## Selection of a crystal with a chosen transverse speed of sound from crystals of space group P-43m

The search concerns 13 crystals of space group P-43m. The aim is to find one with a transverse speed of sound of 3.1 km/s ± 0.2 km/s, calculating the candidates one at a time with PBE in CP2K 2026.2.

The mean nearest-neighbour distance of each candidate is known from earlier calculations and is listed below.

| candidate | mean nearest-neighbour distance (Å) |
|---|---|
| SrLi3GaTe4 | 2.7973 |
| Al4PN3 | 2.0038 |
| SrLi3ScTe4 | 2.8741 |
| SiSn3C4 | 2.0415 |
| TaSi3Ge4 | 2.4661 |
| Si3Sn5 | 2.6830 |
| GeC7 | 1.6567 |
| Cd4TeS3 | 2.6287 |
| Ge7C | 2.2693 |
| Si5Ge3 | 2.3967 |
| SiGe7 | 2.4648 |
| Ge5C3 | 2.1129 |
| Mg4SnN4 | 2.1151 |

Previous results for crystals of space group P-43m relate the two properties. Those with a larger mean nearest-neighbour distance mostly have a lower transverse speed of sound, and this directs the choice.

TaSi3Ge4 is calculated first and gives a transverse speed of sound of 2.3 km/s. This is too low, so a crystal with a smaller mean nearest-neighbour distance is next: Si5Ge3, with 2.3967 Å. It gives 4.1 km/s. The result exceeds the target. The next candidate should have a larger mean nearest-neighbour distance, and SiGe7, at 2.4648 Å, is chosen. It yields 3.2 km/s. The result matches the target of 3.1 km/s within the tolerance. This crystal is the one looked for.